We want the pressure at which SrCaSn2O6 (P4/mmm) has a lattice parameter c of 8.05 Å, to within 0.01 Å, and we find it with PBEsol calculations in the unnamed plane-wave code. The choice is limited to the settings that can actually be calculated, namely 0, 1.5, 3 and 6 GPa.

At 0 GPa, the first calculation comes out at 8.08 Å. With the current value too high, we can use a simple physical fact. Pressure usually shortens the lattice parameters. Following this, the search moves to 3 GPa and obtains 8.03 Å.

A linear estimate from the last two runs points to about 1.8 GPa. The nearest setting we can use is 1.5 GPa, and it gives 8.05 Å. This is close enough to the target of 8.05 Å, and the search stops.

For reference, here are all the runs, in the order they were carried out.

| pressure (GPa) | c (Å) |
|---|---|
| 0 | 8.08 |
| 3 | 8.03 |
| 1.5 | 8.05 |